We sought the pressure at which the density of NiCu3Ag2Sn2 (R3m) reaches 9.75 g/cm³, within 0.02 g/cm³, using r2SCAN calculations in the unnamed plane-wave code. Within this study, runs can be made at 0, 1.5, 3 and 4.5 GPa and at no other setting.

We started at 0 GPa, which gives 9.39 g/cm³.

At this stage the result was too low. It is known that pressure raises the density, so 1.5 GPa was chosen next, giving 9.52 g/cm³.

A straight line through the last two runs reaches the target at about 4.2 GPa. The nearest available setting, 4.5 GPa, gives 9.75 g/cm³.

No further settings were tried, as this value falls within the tolerance. The search thus required three runs.